This section looks for the strain along [100] under uniaxial stress at which NbWO4 (Cmmm) has a density of 8.460 g/cm³. A deviation of 0.006 g/cm³ is allowed. The calculations use PBEsol in the unnamed code. Runs are possible only at the following settings: -2.4, -1.6, -0.8 and 0 %.

The search begins at 0 %. Here the result is 8.344 g/cm³. So far the result is too low. Since stretching a crystal usually lowers its density, the next setting should be -0.8 %. The run with -0.8 % gives 8.383 g/cm³.

A straight line through the last two runs reaches the target at about -2.38 %. The nearest available setting is -2.4 %. It gives 8.459 g/cm³. The result matches 8.460 g/cm³ within the tolerance. So the search stops after three runs.